The aim is to find, among 9 crystals that contain yttrium, a crystal whose mean nearest-neighbour distance is 2.158 Å to within 0.020 Å. Each candidate is calculated in turn with optB88-vdW using CP2K 2026.2. Below are the candidates together with their mean atomic mass, which is known already.

```
candidate	mean atomic mass (u)
YS (rock salt)	60.48
YGa2N3 (Immm)	45.06
YScAl2N4 (P2/m)	30.48
YB6 (Pm-3m)	21.97
Y2CF (R-3m)	52.21
Y2AlN3 (Immm)	41.14
Cs2LiYCl6 (Fm-3m)	57.44
LaYCF (R-3m)	64.71
YSc2InN4 (I-4m2)	43.71
```

Since earlier results for crystals that contain yttrium show that a higher mean atomic mass mostly comes with a larger mean nearest-neighbour distance, that relation is used to decide which candidate to try.

For the first candidate, Y2AlN3, the calculated mean nearest-neighbour distance is 2.244 Å. The result is too high, so a crystal whose mean atomic mass is lower comes next. That is YScAl2N4 (30.48 u), which gives 2.157 Å. This is the crystal we were looking for, so the search stops here.